Which strain along [010] under uniaxial stress brings the transverse strain of CrB (Cmcm) to -0.192 %, give or take 0.040 %? Runs with r2SCAN in the unnamed plane-wave code settle it. The available runs cover -2, -1, +1 and +2 % and nothing in between.

A first run at +2 % returns -0.437 %. It is known that a crystal that is stretched in one direction usually shrinks across it. With the current value too low, the search moves to -1 % and obtains 0.226 %. A straight line through the last two runs reaches the target at about +0.9 %. The nearest available setting is +1 %, which gives -0.220 %. This result falls inside the tolerance, and the search stops here.